## Finding the pressure at which ZnS (P6_3mc) reaches a target density

Here the pressure is varied until the density of ZnS (P6_3mc) comes to 4.16 g/cm³, allowing 0.01 g/cm³ either way. Each run is a MACE-MPA-0 calculation in MACE. Runs can be set up at 0, 1.5, 3 and 4.5 GPa, but not at any setting other than these.

The first run, at 0 GPa, gives 4.00 g/cm³.

So far the result is too low, and because pressure raises the density, the search moves to 3 GPa. That run gives 4.16 g/cm³. That is within tolerance of the target, so the search stops here.